This entry determines, by calculations with PBEsol in the unnamed code, the strain along [001] under uniaxial stress that brings the c-axis product of resistivity and mean free path of IrO2 (rutile) to 17.12 ×10⁻¹⁶ Ω m² within 0.10 ×10⁻¹⁶ Ω m². The available runs are limited to the settings -3, -1.5, 0, +1.5 and +3 %.

A first run at 0 % gives 15.54 ×10⁻¹⁶ Ω m².

The result lies below the target. To learn which way to go, a second calculation is made at -1.5 %, giving 16.27 ×10⁻¹⁶ Ω m².

Drawing a straight line through the two latest results gives roughly -3.2 %. The run is made at -3 %, the nearest available, and returns 17.15 ×10⁻¹⁶ Ω m².

The result meets the target within the tolerance, and the search stops here, after three runs.